Using PBEsol in VASP 6.6.1, we searched for the biaxial strain in the (0001) plane at which InGaZnO4 (R3m) has a mean nearest-neighbour distance of 1.9889 Å, within 0.0004 Å. Only -2, -1, 0, +1 and +2 % are available as settings for the runs.

A first calculation at +2 % yields 1.9901 Å. It is known that stretching a crystal usually moves its atoms apart. The result so far was too high, so the next setting was 0 %. This gave 1.9849 Å. Between 0 % and +2 % the result crosses the target, so the next setting is +1 %. It gives 1.9891 Å. The search ends at +1 %, which gives 1.9891 Å. This took three runs. The exact value of 1.9889 Å corresponds to about +0.95 %, interpolated between the runs.

We list the runs in the table below. They appear in the order in which they were made.

```json
[
  {"strain (%)": 2, "mean nearest-neighbour distance (Å)": 1.9901},
  {"strain (%)": 0, "mean nearest-neighbour distance (Å)": 1.9849},
  {"strain (%)": 1, "mean nearest-neighbour distance (Å)": 1.9891}
]
```